### Adjusting share of N replaced by P to reach a target maximum zone-centre vibration frequency in BN (wurtzite)

Calculations at the PET-OMAD-S level in UPET are used here to find at which share of N replaced by P the maximum zone-centre vibration frequency of BN (wurtzite) equals 1115.7 cm⁻¹, within 7.0 cm⁻¹. We can run the calculations at 0, 25, 50, 75 and 100 %, and at no other settings.

Starting at 75 %, the calculation gives 890.5 cm⁻¹. Since the value is too low and a single run gives no direction, 50 % is tried next, with a result of 971.0 cm⁻¹. Next, 0 % is chosen as the setting nearest to 5 %, where a straight line through the last two runs meets the target. It gives 1132.7 cm⁻¹. The target lies between the results at 0 % and 50 %, so the next run is at 25 %, in between. It gives 1099.6 cm⁻¹. The search ends without a setting that meets the tolerance. Results for the neighbouring settings 0 % and 25 % bracket 1115.7 cm⁻¹, yet both miss it. Closest is 25 %, with 1099.6 cm⁻¹, and linear interpolation places the target near 13 %.